Thickness of a film with (110) faces as a control on the minimum direct gap of GaN (zinc blende)

The aim here is to find the thickness of a film with (110) faces at which GaN (zinc blende) attains a minimum direct gap of 1.663 eV, to within 0.009 eV. The minimum direct gap is computed with PBEsol in VASP. It should be kept in mind that the calculations were restricted to 4.9, 8.1, 11.3 and 14.6 Å.

We begin at 4.9 Å, where the calculation yields 1.743 eV. With the extreme setting already giving too high a value, the search can only proceed in one direction. The next run therefore uses 8.1 Å, and the value it gives is 1.664 eV. That result is close enough to the target, so no further runs are needed. In total the search took two runs.